### On the share of K replaced by Cs required for a chosen transverse speed of sound in K6ZnSe4 (P6_3mc)

The aim is to find the share of K replaced by Cs that brings the transverse speed of sound of K6ZnSe4 (P6_3mc) to 1.350 km/s with a tolerance of 0.006 km/s. Calculations are carried out at the PET-OMat-S level in UPET 0.3.1. No settings other than 25, 50, 83.3 and 100 % were included in the calculations.

An initial run at 100 % yields 1.339 km/s. The starting setting lay at the end of the available range and produced a value that was too low. Only settings on one side are thus admissible, and 50 %, tested next, gives 1.374 km/s. A linear estimate from the two latest runs gives approximately 84 %. Running at the nearest available setting, 83.3 %, yields 1.353 km/s. The target is reproduced within the tolerance, and the search terminates at this point.